**The biaxial strain in the (001) plane at which ZrHfGe2O8 (I-4) reaches a chosen band gap**

Using PBEsol as run in VASP 6.6.1, calculations are performed for ZrHfGe2O8 (I-4) at several values of the biaxial strain in the (001) plane until its band gap lies within 0.020 eV of 4.165 eV. It should be kept in mind that the runs are restricted to the settings -1.5, -0.75, 0, +0.75 and +1.5 %.

Starting at −0.75 %, the calculation returns 4.092 eV. With the value below the target and only one run available, it is not clear in which direction to proceed, so the setting is tried at −1.5 % as well. This gives 4.161 eV. This is close enough to the target to end the search, which took two runs in total.